The aim of this numerical experiment is to find, among 10 crystals of space group Pm, one whose formation energy is -0.674 eV/atom within 0.020 eV/atom. The formation energy is calculated with PBEsol in Quantum ESPRESSO, one candidate at a time. For every candidate the mean atomic mass is known in advance, and it is given in the table below.

| candidate | mean atomic mass (u) |
|---|---|
| Co2NiRuGe4 | 71 |
| NiPdIr2Si4 | 83 |
| PdPtSi | 110 |
| Mg2In2HgPb | 114 |
| ScAl4Ga3N8 | 30 |
| Al3In5Sb6P2 | 90 |
| MgZn2CdTe4 | 97 |
| Ni3PdSi2Ge2 | 60 |
| GaIn7Sb2As6 | 98 |
| NaAuH2O2 | 42 |

Earlier results for crystals of space group Pm show that those with a higher mean atomic mass mostly also have a higher formation energy, and this guides the choice of the next candidate. The calculation for Ni3PdSi2Ge2, the first candidate, yields -0.456 eV/atom. This is too high, so the next candidate should have a lower mean atomic mass. We choose NaAuH2O2, whose mean atomic mass is 42 u, and obtain -0.686 eV/atom. The crystal therefore matches the target within the tolerance and is the one the search was looking for.